### Finding the pressure that gives In2Cu (CdI2 type) the wanted volume per atom

Here's the question: at which pressure does the volume per atom of In2Cu (CdI2 type) reach 19.311 Å³, to within 0.060 Å³? We answer it with PBE+D3(BJ) calculations in CP2K 2026.2. The runs available to us cover 0, 1, 2 and 4 GPa, and nothing in between.

First we try 1 GPa, which gives 20.195 Å³.
Here is the reasoning. The value is too high, and pressure lowers the volume per atom. Following that, we pick 2 GPa and get 19.871 Å³.
Put a straight line through the last two results and it crosses the target around 3.7 GPa. The closest setting on offer is 4 GPa, which gives 19.333 Å³.
So we are within the tolerance of the target and can stop here.

Below is every run from the steps above, kept in the order they happened.

```
pressure (GPa)  volume per atom (Å³)
1                             20.195
2                             19.871
4                             19.333
```